# Screening crystals of space group Cm that contain sulfur by density

Among 14 crystals of space group Cm that contain sulfur, one with a density of 1.98 g/cm³ is sought, within 0.20 g/cm³. The candidates are calculated one by one with PBE in the unnamed plane-wave code. Below is the mean atomic mass of each candidate, known before the search.

| candidate | mean atomic mass (u) |
|---|---|
| ZnCd3Se2S2 | 78.08 |
| Zn5HgSe2S4 | 67.81 |
| Na4SiGeS5O | 30.75 |
| Na4SiGeS6 | 32.09 |
| Mg5HgSe2S4 | 50.69 |
| MgCd5S6 | 64.89 |
| Zn3CdSeS3 | 60.46 |
| Tl3AsSeS2 | 118.74 |
| MgHg5S6 | 101.63 |
| Li4GeCS6 | 25.40 |
| Hf3SnTeSe2S5 | 91.67 |
| MgZn5S6 | 45.30 |
| Mg4ZnHgSe2S4 | 54.11 |
| Zn4CdSe2S3 | 62.81 |

Among crystals of space group Cm that contain sulfur, a higher mean atomic mass usually goes with a higher density. The search uses this to pick the next candidate. The first candidate is Na4SiGeS5O. Its density comes out as 2.20 g/cm³. This lies above the target. Next is Li4GeCS6, whose mean atomic mass is lower, at 25.40 u. Its result is 2.07 g/cm³. Li4GeCS6 meets the target with 2.07 g/cm³.